We search 11 crystals of space group I-4m2 for one whose formation energy equals −1.431 eV/atom within 0.060 eV/atom. Each candidate requires a calculation with MACE-MPA-0, carried out in MACE 0.3.16. Earlier calculations give the volume per atom for each candidate, as shown below.

```
candidate,volume per atom (Å³)
TlAgSe2,25.9
AlIn2AsP2,25.3
AlIn2Sb2As,31.8
AlGa2As3,23.6
Zn2CdO3,13.8
SnAs2Te2S2,25.7
Mg2Cu3O5,11.9
SiGeO4,9.8
In5Sb2As3,32.2
Zr2Mo2CN,14.1
SmGa3Pd,18.9
```

Since earlier results for crystals of space group I-4m2 show that a larger volume per atom mostly comes with a higher formation energy, the candidates are chosen with this in mind.

For SnAs2Te2S2, taken first, the result is 0.068 eV/atom. The value is above the target, which points to a smaller volume per atom. Accordingly, Mg2Cu3O5 (volume per atom 11.9 Å³) is calculated and gives −1.411 eV/atom. This agrees with the target of −1.431 eV/atom within the tolerance, which identifies the crystal sought after two runs.